We seek the pressure at which BaSn2PbO6 (Pmm2) attains a lattice parameter b of 8.1188 Å, within 0.0100 Å, using TPSS calculations in VASP. Calculations are, however, available only at 0, 4, 8 and 16 GPa, so the answer must be drawn from these settings alone.

At 0 GPa, the calculation yields 8.2525 Å. It is known that pressure usually shortens the lattice parameters. As the result obtained so far is too high, the search moves accordingly to 4 GPa, where the value is 8.1804 Å. Taking the last two results to lie on a straight line gives an estimate of about 7.4 GPa, and the run is made at the nearest available setting, 8 GPa. It gives 8.1175 Å. This falls within the tolerance, and the search concludes after three runs.